# Choice of share of Se replaced by S for a target density in VCu3Se4 (P-43m)

For VCu3Se4 (P-43m) I look for the share of Se replaced by S that brings the density to 5.051 g/cm³ within 0.070 g/cm³. The runs are r2SCAN calculations done in VASP. I can only run calculations at the following settings: 0, 25, 50, 75 and 100 %.

At 0 % the result is 5.314 g/cm³. The first run used a setting at one end of the available range, and its result was too high. Only the settings on one side of it are left, so I run 25 % next. It gives 5.011 g/cm³. This is within the tolerance, so I stop here.